To find the strain along [100] under uniaxial stress that gives TiNb3Ru4 (Cmmm) a density of 9.686 g/cm³ within 0.005 g/cm³, I ran PBE calculations in Quantum ESPRESSO 7.5. Runs are possible only at -2, -1, 0, +1 and +2 %.

The first run, at 0 %, gives 9.747 g/cm³.

The value so far is too high. Since stretching a crystal usually lowers its density, the next run was +2 %, which gave 9.687 g/cm³. The result is within the tolerance. The search is finished after two runs.